Using PBEsol in VASP, we search for the biaxial strain in the (001) plane at which the minimum direct gap of KMgH3 (cubic perovskite) equals 4.498 eV to within 0.009 eV. Here the choice is limited: a run can be performed at -0.75, 0, +0.75 and +1.5 %, and at no other setting.

Starting at 0 %, we obtain 4.563 eV. The value is above the target, but from one run alone we cannot tell in which direction to go. A second run at +0.75 % gives 4.495 eV. The result therefore lies close enough to the target of 4.498 eV, and we stop after two runs. To reach exactly 4.498 eV, interpolation between the runs indicates a setting of about +0.717 %.